The aim here is to find the biaxial strain in the (0001) plane that gives Mg2Zn3O5 (R3m) a density of 4.48 g/cm³, within 0.01 g/cm³. All runs use rigid-ion Morse, in LAMMPS. The calculations cover only the settings 0, +0.8, +1.6 and +2.4 %.

A first run is made at 0 %. The result is 4.56 g/cm³. So far the value is too high. It is known that stretching a crystal usually lowers its density. The search therefore moves to +0.8 %, which gives 4.52 g/cm³. By a linear estimate from the last two runs, the target lies at about +1.60 %. The next run is at +1.6 %, the closest setting. It gives 4.48 g/cm³. This meets the target of 4.48 g/cm³ within the tolerance. The search is complete.